Screening crystals that contain nitrogen by band gap

The search covers 10 crystals that contain nitrogen. Target: a band gap of 5.334 eV, within 0.060 eV. Each candidate is calculated in turn, with PBE in SIESTA. Structure relaxation used a different method: PBEsol. Below, each candidate appears with its known mean atomic mass.

```json
[
  {"candidate": "AlB5N6", "structure": "R3", "mean atomic mass (u)": 13.76},
  {"candidate": "Y6ScInN8", "structure": "C2/m", "mean atomic mass (u)": 50.33},
  {"candidate": "TiMoN", "structure": "I4_1md", "mean atomic mass (u)": 52.61},
  {"candidate": "Hf2Mo3N5", "structure": "R-3m", "mean atomic mass (u)": 71.49},
  {"candidate": "AlB2PN2", "structure": "I-4m2", "mean atomic mass (u)": 17.93},
  {"candidate": "InAlN2", "structure": "Pmc2_1", "mean atomic mass (u)": 42.45},
  {"candidate": "Y2AlGaN4", "structure": "Cm", "mean atomic mass (u)": 41.32},
  {"candidate": "ScInN2", "structure": "C2/m", "mean atomic mass (u)": 46.95},
  {"candidate": "ZrTiVN3", "structure": "P3m1", "mean atomic mass (u)": 38.68},
  {"candidate": "KAu3IN", "structure": "P3m1", "mean atomic mass (u)": 128.49}
]
```

Earlier results cover crystals that contain nitrogen. In these, the band gap is mostly smaller where the mean atomic mass is higher. The search uses this as a guide. The first candidate is Hf2Mo3N5. Its band gap comes out at 0.000 eV. This undershoots. The search turns to AlB5N6, whose mean atomic mass is lower at 13.76 u. The result is 5.295 eV. This crystal fits the requirement. No further candidates are needed.